# Search among films with (100) faces that contain oxygen for a crystal with a given ionisation energy

I want to find, among 11 films with (100) faces that contain oxygen, one with an ionisation energy of 7.476 eV, within 0.100 eV. I compute the candidates one after another with r2SCAN in the unnamed plane-wave code. Earlier calculations give the following band gap for the candidates.

| candidate | crystal structure | film | band gap (eV) |
|---|---|---|---|
| TeO2(100) | P4_12_12 | 9.7 Å | 3.338 |
| TaVO5(100) | Pmn2_1 | 7.5 Å | 2.333 |
| LiInO2(100) | I4_1/amd | 6.5 Å | 2.341 |
| ZnAlNO(100) | Pca2_1 | 13.7 Å | 2.163 |
| LaZnPO(100) | P4/nmm | 12.0 Å | 1.420 |
| Ba2ZrO4(100) | I4/mmm | 4.2 Å | 3.269 |
| ZrHfO4(100) | P2_1 | 10.2 Å | 4.044 |
| Li2GeO3(100) | Cmc2_1 | 14.5 Å | 4.501 |
| CaSO4(100) | Cmcm | 3.5 Å | 5.873 |
| CuBiTeO(100) | P4/nmm | 10.0 Å | 0.156 |
| SiGeN2O(100) | P2_1 | 4.8 Å | 3.312 |

Earlier results for films with (100) faces that contain oxygen show that those with a larger band gap mostly have a higher ionisation energy. I use this to guide the choice of the next candidate. Run 1: TaVO5(100), with an ionisation energy of 7.163 eV. The last value is too low. I continue with LiInO2(100), whose band gap of 2.341 eV is larger, and get 5.591 eV. The result for LiInO2(100) moved away from the target, against the rule of thumb. The band gap is clearly not all that counts. I continue the search. Since the result falls short of the target, I choose Li2GeO3(100), with a larger band gap of 4.501 eV. It yields 6.475 eV. With the result below the target, I go to a larger band gap and calculate CaSO4(100) (5.873 eV). It gives 7.457 eV. This crystal is the one I was looking for, so the search ends here.